Calculations with PET-MAD-S 1.6 in UPET 0.3.1 are used to find which of 9 crystals that contain silver has an elastic constant C13 of 63.30 GPa to within 2.00 GPa, treating one candidate at a time. Earlier calculations provide the formation energy for every candidate. These values are given in the following table.

| candidate | structure | formation energy (eV/atom) |
|---|---|---|
| Sr2AgPt | R3m | −0.4977 |
| HfAgGe | I4/mmm | −0.4233 |
| NaAgICl | P4/mmm | −1.1727 |
| K2AgF4 | I4/mmm | −2.2999 |
| AgAu3Se2 | R-3m | 0.0819 |
| AgInTe2 | R3m | −0.3202 |
| Ag3Bi2AsSe6 | P-3m1 | −0.2308 |
| InAgAuSn | P3m1 | −0.0857 |
| Al3Ga3Ag2 | P-4m2 | 0.0635 |

Earlier results for crystals that contain silver show that those with a higher formation energy mostly have a higher elastic constant C13. This guides the choice of candidates.

For AgInTe2, the first candidate, the result is 23.73 GPa. The result lies below the target. Moving to a higher formation energy, the next candidate is AgAu3Se2 (0.0819 eV/atom), which gives 78.58 GPa. The straight line defined by the two most recent results reaches the target at a formation energy near −0.0301 eV/atom. Accordingly, InAgAuSn is calculated next, its formation energy of −0.0857 eV/atom being the closest among those left. The result is 47.09 GPa. From the last two results, a straight line gives a formation energy of about 0.0006 eV/atom as the estimate for the target. The candidate closest to it among those remaining is Al3Ga3Ag2 (0.0635 eV/atom), for which the calculation gives 63.98 GPa. This crystal is therefore the one sought, and the search ends here.